Task: among 15 crystals that contain beryllium, find one with a minimum direct gap of 4.00 eV ± 0.20 eV. Candidates are calculated one by one with PBE in VASP 6.6.1. The table below lists the volume per atom for each candidate, as obtained in earlier calculations.

| candidate | volume per atom (Å³) |
|---|---|
| BeH2 (P3_121) | 7.766 |
| BeO (zinc blende) | 7.015 |
| KBe2BH2O3 (R32) | 11.807 |
| Lu2BeP2S (P-6m2) | 23.869 |
| K4BeAsP (R3m) | 33.950 |
| Be2C (antifluorite) | 6.771 |
| Mg3Zn2Be3S8 (C2/m) | 17.511 |
| BeCd2SeS2 (Imm2) | 22.813 |
| Li2Be2GeS (P4mm) | 13.929 |
| BeCd3O4 (Cm) | 14.049 |
| BeCd2HgTe4 (Pm) | 32.497 |
| Zn2Be2SeS3 (P3m1) | 18.101 |
| CsBe2BO3F2 (R32) | 14.169 |
| ZnBe3TeSe2S (Cm) | 19.385 |
| Sc3BePS4 (P-43m) | 19.702 |

For crystals that contain beryllium, a larger volume per atom has mostly been found together with a smaller minimum direct gap in earlier results. The next candidate was selected on this basis.

Lu2BeP2S is calculated first: 1.42 eV. This is too low, so a crystal with a smaller volume per atom is taken next: BeCd3O4, with 14.049 Å³. It gives 0.25 eV. BeCd3O4 does not follow the rule of thumb: its result moved away from the target. Factors besides the volume per atom matter. Search continued. To raise the value, Be2C is calculated (volume per atom 6.771 Å³, smaller): 4.13 eV. This result meets the target of 4.00 eV, so the crystal sought has been found, after three runs.